Here there are 13 crystals of 5 elements, and the goal is the one whose mean nearest-neighbour distance comes to 2.06 Å, within 0.03 Å. Each candidate is calculated separately with LDA, using VASP.

Each candidate's mean atomic mass is already available, as listed here:

```
candidate,mean atomic mass (u)
HfNbCr2Al2C2 (P3m1),56.7
Zn8Cd2TeSe4S5 (Pm),67.6
MgZnCd4Se3S3 (Pm),72.7
AlGa3AsPN2 (Cm),46.3
Sr3ZrHfTiO9 (Amm2),48.3
Li6Zn2Pd6GeSn (Fmm2),62.6
HfSi2GeN4O2 (P1),39.5
Ba2Sr2RuMoO8 (Amm2),55.4
TaReWAsP2 (Cm),114.6
Mg2Zn4CdCuO8 (Pm),38.4
ScAlGaInO6 (R3),35.2
Sn2Pb2TeSeS2 (P4/mmm),115.3
Al4B4AsP3N4 (P-6m2),23.4
```

Among earlier results for crystals of 5 elements, those with a higher mean atomic mass mostly have a larger mean nearest-neighbour distance, so that is what guides the choice here.

Our first pick is HfNbCr2Al2C2. It comes out at 2.18 Å.

The value lies above the target. A crystal with a lower mean atomic mass should help, so AlGa3AsPN2 (46.3 u) is next, giving 2.07 Å.

That settles it: this crystal is the one we were looking for.